The aim is to find, among 9 crystals of two elements, a crystal whose band gap is 1.7 eV within 0.1 eV. Each candidate is calculated in turn with PBEsol in Elk 10.4.9. The calculations start from structures already relaxed with rev-vdW-DF2. The mean atomic mass of each candidate is already known:

| candidate | mean atomic mass (u) |
|---|---|
| SnO (Pmn2_1) | 67 |
| PbS (rock salt) | 120 |
| BN (P6_3/mmc) | 12 |
| BN (R3m) | 12 |
| PbS (Cmcm) | 120 |
| MnCl2 (R-3m) | 42 |
| BN (zinc blende) | 12 |
| PbO (Pmn2_1) | 112 |
| BN (rock salt) | 12 |

Earlier results for crystals of two elements show that those with a higher mean atomic mass mostly have a smaller band gap, and this guides the choice.

1. Calculated first, SnO gives a band gap of 1.3 eV.
2. Too low, so the search moves to a lower mean atomic mass. MnCl2, at 42 u, gives 1.7 eV.

This crystal meets the target within the tolerance, which ends the search.